**Biaxial strain in the (0001) plane as a control on the band gap of CdTe (wurtzite)**

Which biaxial strain in the (0001) plane gives CdTe (wurtzite) a band gap of 0.532 eV, within 0.008 eV, is the question here, and calculations with PBE in CP2K 2026.2 settle it. Runs are available at 0, +1, +2 and +3 % and at no other settings.

The search starts at 0 %, where the result is 0.557 eV. With the first run at the edge of the range and its value too high, every remaining candidate lies on one side. The search turns to +2 % and obtains 0.454 eV. With the target enclosed by 0 % and +2 %, the search moves to +1 % in between and finds 0.532 eV. The value now falls within the tolerance, which ends the search after three runs.